We seek the share of Mg replaced by Cu at which MgO (rock salt) attains a density of 5.249 g/cm³ to within 0.200 g/cm³, determining it through PBEsol calculations in SIESTA. It should be kept in mind that the available settings are limited to 0, 25, 50, 75 and 100 %.

At 0 %, the initial calculation yields 3.526 g/cm³. A value that is too low at the very end of the range leaves only the settings on one side to be tried, and the search accordingly moved to 50 %, where the result was 5.356 g/cm³. The result is therefore close enough to the target, and the search concluded after two runs.